Searching over the biaxial strain in the (0001) plane for a wanted c-axis lattice thermal conductivity at 300 K of GaN (wurtzite)

The c-axis lattice thermal conductivity at 300 K of GaN (wurtzite) depends on the biaxial strain in the (0001) plane. We look for the biaxial strain in the (0001) plane that gives 214.40 W/(m K), within 3.00 W/(m K). For this we run PET-OMat-S+D3(BJ) calculations in UPET 0.3.1. The runs are limited to -1.6, -0.8, 0, +0.8 and +1.6 %.

The first run is at +1.6 %. It gives 166.00 W/(m K).

The first run sits at one end of the available settings. Its value is too low. Settings on one side remain to be tried. Next comes +0.8 %, with a result of 182.07 W/(m K).

A linear estimate from the last two runs points to about −0.81 %. We take the nearest setting, −0.8 %. The result is 213.41 W/(m K).

The value lies within the tolerance. We stop after three runs.